## Finding a crystal with a chosen change in volume per atom among point defects in crystals that contain molybdenum

The target is a change in volume per atom of -0.434 %, within 0.100 %, among 8 point defects in crystals that contain molybdenum. Calculations with r2SCAN+D3(BJ) in VASP were done for one candidate at a time. For each of the candidates, the distance to the site's neighbours is known from previous calculations. These values are given below.

| candidate | crystal structure | defect | mean distance to neighbours (Å) |
|---|---|---|---|
| WMoTeSe3 | P3m1 | 25% In | 2.701 |
| ReWMo2S8 | Pmm2 | 6.25% P | 2.427 |
| TaMoS4 | P-6m2 | I-doped, cell of 24 atoms | 2.754 |
| WMoTe2Se2 | P3m1 | I-doped, cell of 36 atoms | 2.762 |
| NbMoTeSe3 | P3m1 | S-doped, cell of 24 atoms | 2.438 |
| Mo4Se5S3 | Cm | 20% P | 2.388 |
| NbMoSe2S2 | P-6m2 | Cl-doped, cell of 24 atoms | 2.574 |
| W2Mo2Se3S5 | P3m1 | 11.1% Sb | 2.774 |

In earlier results for point defects in crystals that contain molybdenum, the distance to the site's neighbours and the change in volume per atom mostly rise together, with a larger distance to the site's neighbours going with a larger change in volume per atom, and this guided the choice. First, ReWMo2S8 with 6.25% P was calculated, and the result is -1.489 %. As this is too low, a crystal with a larger distance to the site's neighbours was needed, and Cl-doped NbMoSe2S2, at 2.574 Å, gives 0.266 %. As this is too high, a crystal with a smaller distance to the site's neighbours was needed, and S-doped NbMoTeSe3, at 2.438 Å, gives -0.633 %. The search therefore ended without a match. On the basis of the results so far and the rule guiding the search, the crystal being sought should have a distance to the site's neighbours between 2.438 Å and 2.574 Å, yet none of the untried candidates falls within that range. The closest result was that of S-doped NbMoTeSe3, at -0.633 %.